HfSe2 (CdI2 type): the share of Hf replaced by Zr for a given lattice parameter c

Wanted is the share of Hf replaced by Zr at which the lattice parameter c of HfSe2 (CdI2 type) comes to 6.0592 Å, give or take 0.0010 Å. The answer comes from calculations with PET-OMat-S+D3(BJ) in UPET. Results can be obtained at 0, 25, 50, 75 and 100 % only.

The first run, at 50 %, gives 6.0430 Å. This is below the target. To learn which way to go, a second run is made at 75 %. It gives 6.0368 Å.

The direction was wrong, so the next run is at 25 %, on the other side. It gives 6.0505 Å. The value moved the right way but is still short of the target. Going on to 0 % gives 6.0588 Å. The result is close enough to the target. No further runs are needed.